The question is at which biaxial strain in the (0001) plane the in-plane stress of In2Ni3Cu (P-6m2) reaches 2.7 GPa, within 0.3 GPa. I answered it with calculations using PBEsol in SIESTA. Settings other than -1, -0.5, +0.5 and +1 % could not be run, so only those values are covered.

Starting at -1 %, the result is -2.8 GPa. The value so far is too low. Since more stretching needs more tensile stress, the next setting to try is +0.5 %, which gave 1.6 GPa. A straight line through the last two runs reaches the target at about +0.88 %. The nearest available setting is +1 %, which gives 2.7 GPa. That is within tolerance of the target, so the search stops here.

If you want to check the numbers, every run is in the table below, in the order of the steps above.

| strain (%) | in-plane stress (GPa) |
|---|---|
| -1 | -2.8 |
| 0.5 | 1.6 |
| 1 | 2.7 |